Target: a maximum zone-centre phonon frequency without LO shift of 218.08 cm⁻¹, within 10.00 cm⁻¹, among 12 crystals that contain palladium. Each candidate is calculated separately with SevenNet-l3i5 in SevenNet.

Each candidate's mean atomic mass is already available. The list:

```
candidate	structure	mean atomic mass (u)
TiPdSi4	Amm2	44.44
In3Ni2Cu3Pd4	P3m1	89.85
CaPd2As2	I4/mmm	80.55
CoPdF4	Cmmm	40.22
PdRu3Si3Ge	Pm	70.81
TiPd4Ge	P-6m2	91.03
Ni7PdSiGe7	Pm	65.86
LiGa2Pd	Heusler	63.20
NiPd	CsCl type	82.56
In2PdSn	P3m1	113.69
FePd	P4/mmm	81.13
PdIrSi2	P2_1/m	88.70
```

Earlier results for crystals that contain palladium show that those with a higher mean atomic mass mostly have a lower maximum zone-centre phonon frequency without LO shift. That guides which candidate to try.

Candidate 1 is LiGa2Pd, with a maximum zone-centre phonon frequency without LO shift of 330.11 cm⁻¹.

The result is above the target, so the next candidate should have a higher mean atomic mass. NiPd has 82.56 u and comes out at 223.57 cm⁻¹.

So this crystal is the one, and no further candidates need checking.